Finding the biaxial strain in the (0001) plane that gives MoN2 (P-6m2) a chosen phonon-limited electron mobility at 300 K in the strained plane

We want the phonon-limited electron mobility at 300 K in the strained plane of MoN2 (P-6m2) to come to 1083.4 cm²/(V s), give or take 4.0 cm²/(V s), by changing the biaxial strain in the (0001) plane. Each run is a calculation with r2SCAN in VASP 6.6.1. The mobility also draws on other calculations: HSE06 bands from VASP, and GGA electron–phonon couplings from Quantum ESPRESSO. Only the following settings are available for runs: 0, +0.75, +1.5 and +2.25 %.

At 0 %, the starting point, the result is 998.6 cm²/(V s). An initial calculation at the limit of the range gave a value below the target. Only settings in one direction are therefore left, and +0.75 % follows with 1022.0 cm²/(V s). The linear estimate from the last two runs is about +2.72 %. The nearest setting we can use is +2.25 %, and it yields 1082.9 cm²/(V s). Since this is within the tolerance, the search is finished after three runs.